We calculate the work function of ZrIr3 (Cu3Au type) with BLYP in SIESTA 5.4.2 at several values of the thickness of a film with (111) faces until it equals 4.01 eV within 0.01 eV. Before these calculations, the structures were relaxed using PBE. Only the settings 6.9, 9.2, 11.5 and 13.8 Å are available for runs.

At 9.2 Å: 4.07 eV.

Too high, and one run shows no direction, so a second run follows at 11.5 Å: 4.05 eV.

Right direction, not far enough, so 13.8 Å is next: 4.01 eV.

The answer is 13.8 Å, where the value is 4.01 eV, found in three runs.